# Finding the pressure that gives ZnCu2PbSe4 (I-4) the wanted volume per atom

Our question is this: which pressure brings the volume per atom of ZnCu2PbSe4 (I-4) to 22.13 Å³, to within 0.10 Å³? To find out, we run calculations with HSE06 in the unnamed plane-wave code. The available settings are 0, 2, 4 and 6 GPa, and runs can only be done at these values.

The calculation at 0 GPa comes first and gives 24.11 Å³. So far the value is too high. Here some physics helps: pressure lowers the volume per atom. Following that, we try 4 GPa and get 22.69 Å³.

Following a straight line through the last two runs, the target should be at about 5.6 GPa. So we try 6 GPa, the nearest available setting, and get 22.13 Å³. Good, that lies within the tolerance of the target value. The search ends here.